We calculate the lattice parameter c of In3Ni2 (P-3m1) with PET-OMat-S in UPET 0.3.1 at several values of the share of In replaced by Al, and stop when it reaches 5.169 Å within 0.007 Å. At present the workflow accepts just the settings 0, 22.2, 55.6, 77.8 and 100 %.

The first run, at 22.2 %, gives 5.184 Å. Since the value is too high and one point gives no direction, we make a second run at 55.6 %. It yields 5.148 Å. Between 22.2 % and 55.6 %, which sit next to each other among the available settings, the result crosses 5.169 Å without either run landing within the tolerance. The search reports 22.2 % as the closest, at 5.184 Å. Linear interpolation gives about 36 %.